## Worked exercise: searching crystals of space group P-6m2 for a given elastic constant C12

We are given 12 crystals of space group P-6m2. We look for one whose elastic constant C12 equals 46 GPa to within 10 GPa. Each candidate is calculated separately with MACE-MPA-0 in MACE.

We already know the mean nearest-neighbour distance for every candidate from earlier calculations. They are collected in the following table.

| candidate | mean nearest-neighbour distance (Å) |
|---|---|
| Ge3Sn | 2.511 |
| TaNb5N6 | 2.214 |
| Ta6AlSiC4 | 2.280 |
| In2Ni3Pd | 2.579 |
| Al6CoAg | 2.481 |
| Pd4PtGe | 2.619 |
| Ni2Pd2SiGe | 2.463 |
| TiTa8AlC6 | 2.283 |
| WMo2N3 | 2.173 |
| NdGaGe | 2.722 |
| CaMg4Ta | 2.899 |
| HfTaNb2C4 | 2.131 |

We can use a trend found in earlier results for crystals of space group P-6m2. In these crystals, the elastic constant C12 is mostly lower where the mean nearest-neighbour distance is larger. That guides our choice.

First we take WMo2N3. Its elastic constant C12 is 327 GPa. This is too high. So we choose a crystal with a larger mean nearest-neighbour distance: CaMg4Ta, with 2.899 Å. It gives 27 GPa. The result falls short of the target. The next candidate should have a smaller mean nearest-neighbour distance. We take Pd4PtGe, whose mean nearest-neighbour distance is 2.619 Å, and obtain 216 GPa. That value is too high. A larger mean nearest-neighbour distance should help, so we try NdGaGe (2.722 Å). The result is 49 GPa. The tolerance is met. We have found the crystal after four runs.